Looking through crystals that contain tin for a given maximum zone-centre phonon frequency without LO shift

I am looking for a crystal among 14 crystals that contain tin whose maximum zone-centre phonon frequency without LO shift is 204 cm⁻¹, within 10 cm⁻¹. Each candidate is calculated in turn with PBEsol in SIESTA.

Below, the candidates are listed with their mean nearest-neighbour distance, taken from earlier calculations.

| candidate | structure | mean nearest-neighbour distance (Å) |
|---|---|---|
| Cu2AuSn | P4/mmm | 2.770 |
| YSn3 | Cu3Au type | 3.297 |
| Sn3N4 | I-43d | 2.093 |
| SiGe2Sn | P-4m2 | 2.499 |
| LiAlSn | half-Heusler | 2.777 |
| Si3Sn | R3m | 2.421 |
| GeSnTeSe | Pmm2 | 2.852 |
| InNi2Sn | Heusler | 2.713 |
| Si6SnPb | P-42m | 2.455 |
| CaLi4CdSn2 | R-3m | 2.824 |
| CuRh2Sn | Heusler | 2.666 |
| CuAgAu2Sn2 | Cmcm | 2.709 |
| SnAs | rock salt | 2.881 |
| Si6GeSn | P-42m | 2.414 |

For crystals that contain tin, earlier results suggest that a larger mean nearest-neighbour distance mostly goes with a lower maximum zone-centre phonon frequency without LO shift, and the choice of candidates follows this.

The first candidate is Si6SnPb, and its maximum zone-centre phonon frequency without LO shift comes out as 453 cm⁻¹. The result is above the target. I turn to a crystal with a larger mean nearest-neighbour distance, SnAs (2.881 Å), which gives 91 cm⁻¹. A straight line through the last two results puts the target at a mean nearest-neighbour distance of about 2.748 Å. Of those left, Cu2AuSn comes nearest (2.770 Å). It gives 193 cm⁻¹. Too low, so I pick InNi2Sn, whose mean nearest-neighbour distance is smaller at 2.713 Å. Its result is 159 cm⁻¹. InNi2Sn does not follow the rule of thumb: its result moved away from the target. So mean nearest-neighbour distance is not the whole story. The search goes on. Since the value is too low, a smaller mean nearest-neighbour distance is needed. CuRh2Sn has 2.666 Å and gives 212 cm⁻¹. This is the crystal that was looked for, so the search ends here.